The aim is to find, among 12 films with (11-20) faces, one with an ionisation energy of 5.06 eV, within 0.10 eV. Candidates are calculated one by one with HSE06@PBE in GPAW 26.7.0. The crystal structures were relaxed beforehand with PBE. The table lists the band gap of each candidate, taken from earlier calculations.

| candidate | crystal structure | film | band gap (eV) |
|---|---|---|---|
| MgSiO3(11-20) | R-3 | 9.6 Å | 5.284 |
| B2PN(11-20) | P3m1 | 8.7 Å | 1.711 |
| LiAlO2(11-20) | R-3m | 5.7 Å | 5.168 |
| GaP(11-20) | – | 8 Å, P at the surface | 2.435 |
| GaAlP2(11-20) | R3m | 7.8 Å | 2.063 |
| Cd2HgSeS2(11-20) | P3m1 | 4.3 Å | 2.523 |
| SrPbTe2(11-20) | R-3m | 7.1 Å | 1.083 |
| CdPbSeS(11-20) | R3m | 6.2 Å | 2.736 |
| Al2O3(11-20) | R-3 | 9.7 Å | 5.430 |
| YAlO3(11-20) | R-3c | 10.6 Å | 5.635 |
| CaBe2CS(11-20) | P3m1 | 5.1 Å | 2.051 |
| AlGa2P3(11-20) | P3m1 | 3.9 Å | 2.782 |

Earlier results for films with (11-20) faces suggest that a larger band gap usually comes with a higher ionisation energy. The search uses this. Starting with Cd2HgSeS2(11-20) gives 6.39 eV. Above the target. B2PN(11-20) has a smaller band gap, 1.711 eV, and gives 5.08 eV. The result lies within the tolerance, so this is the crystal being sought.